# Matching a set effective hole mass across crystals that contain scandium

The target is an effective hole mass of 3.20 mₑ, within 0.06 mₑ. The candidates are 15 crystals that contain scandium. One candidate at a time is calculated with PBE in CP2K. Relaxation of the structures was done separately, with PBEsol. Earlier calculations provide the minimum direct gap for all candidates. The table gives them.

```
candidate             minimum direct gap (eV)
Sc2Ga2InN5 (R-3m)                        2.20
ScGaN2 (R3m)                             2.32
Sc4GaN5 (R-3m)                           1.33
ScAlInN3 (Imm2)                          2.08
YScO3 (P3m1)                             4.08
Y2ScGaN4 (R-3m)                          1.40
Sc4AlGaAs6 (P3m1)                        0.88
Ba2ScTaO6 (Pmm2)                         1.41
BaSc2TiO6 (Imm2)                         3.00
ScAlO3 (Cm)                              4.24
Y3ScGa4In4N12 (P3m1)                     1.40
YSc3Ga2N6 (Cm)                           2.01
LaScAlInO6 (I-4)                         1.98
NaScTe2 (I4/mcm)                         0.82
Sc3TaO7 (C222_1)                         3.59
```

Among crystals that contain scandium, a larger minimum direct gap mostly goes with a larger effective hole mass. This rule comes from earlier results. It is used to pick the next candidate. First, Ba2ScTaO6 is calculated. It gives 1.67 mₑ. A result that is too low calls for a larger minimum direct gap. The candidate Sc3TaO7 has 3.59 eV. It yields 1.95 mₑ. This is below the target. The next candidate should have a larger minimum direct gap. The choice is ScAlO3 (4.24 eV), which gives 3.22 mₑ. This is the crystal sought. The search stops after three runs.